## Matching a required band gap across crystals of space group I-42m

Using PBE in CP2K, we calculated the band gap for one candidate at a time in order to find which of 13 crystals of space group I-42m reaches 3.84 eV within 0.20 eV. All calculations were carried out on structures relaxed beforehand with LDA.

The following table gives the known mean atomic mass of each candidate.

| candidate | mean atomic mass (u) |
|---|---|
| Hf3TiO8 | 59 |
| ScAl2BiO6 | 40 |
| Cs2RbTaO8 | 55 |
| LaLuAl2O6 | 46 |
| Zr3TiO8 | 37 |
| LuScAl2O6 | 37 |
| Co2SiO4 | 30 |
| Cu2SiO4 | 31 |
| Mn2SiO4 | 29 |
| Zn2SiO4 | 32 |
| NaAg2PS4 | 50 |
| LuYAl2O6 | 41 |
| Fe2SiO4 | 29 |

Among crystals of space group I-42m, earlier results show that a higher mean atomic mass generally goes with a larger band gap. This trend guided the choice of candidates.

We began with Mn2SiO4, for which the band gap was calculated to be 1.07 eV.

The result lies below the target. The next candidate, LaLuAl2O6, has a higher mean atomic mass (46 u) and gave 3.83 eV.

As the value lies within the tolerance, this is the crystal sought, found after two runs.